A maximum zone-centre phonon frequency without LO shift of 562.1 cm⁻¹, to within 20.0 cm⁻¹, is the aim of a search among 8 crystals that contain indium. Candidates are calculated one at a time with PBE in Quantum ESPRESSO. Values of the bulk modulus, obtained in earlier calculations, are given for each candidate in the following table.

```
candidate   structure  bulk modulus (GPa)
InBi           P4/nmm                31.1
YScInN3          I4mm               160.9
LaIn3      Cu3Au type                49.7
Sc2InN3         P-3m1               186.8
In3BP4          P-43m                74.1
La3InSi         Pm-3m                37.3
Al3InN4         P-43m               173.5
AlGaInAs3        P3m1                56.9
```

The choice is guided by earlier results for crystals that contain indium, in which those with a higher bulk modulus mostly have a higher maximum zone-centre phonon frequency without LO shift.

1. A maximum zone-centre phonon frequency without LO shift of 599.5 cm⁻¹ is obtained for the first candidate, Sc2InN3.
2. This is too high, so a crystal with a lower bulk modulus is taken next: Al3InN4, with 173.5 GPa. It gives 663.5 cm⁻¹.
3. The result for Al3InN4 moved away from the target, against the rule of thumb, so the bulk modulus is not all that counts. The search is continued. As the value is too high, YScInN3 is calculated next, its bulk modulus being lower at 160.9 GPa. The result is 559.6 cm⁻¹.

This crystal is therefore the one sought, and the search is ended.